The task is to find the pressure at which Ba2LaRuO6 (R-3) has a mean nearest-neighbour distance of 2.1617 Å, within 0.0020 Å. The calculations use PET-OMat-S+D3(BJ) in UPET. The available settings are limited to 0, 2.5, 5 and 10 GPa.

The first run, at 10 GPa, gives 2.1267 Å.

So far the value is too low. It is known that pressure usually brings the atoms closer together. This points to 2.5 GPa as the next setting. The result is 2.1608 Å.

This meets the target of 2.1617 Å. The search took two runs.